## Protocol: the thickness of a film with (010) faces needed for a target surface energy of WMoSi4 (Cmmm)

Aim: the thickness of a film with (010) faces that brings the surface energy of WMoSi4 (Cmmm) to 1.155 J/m², within 0.005 J/m². Method: SevenNet-0 in SevenNet. The set of settings I can compute is fixed to 3.9, 7.9, 11.8 and 15.8 Å, and no other setting can be checked.

At 7.9 Å, the first calculation yields 1.229 J/m².
Too high so far. Since a single point does not tell me the direction, I run at 11.8 Å as well and obtain 1.169 J/m².
I continue further in the same direction, to 15.8 Å. The result is 1.157 J/m².
This is within the tolerance, so I stop here.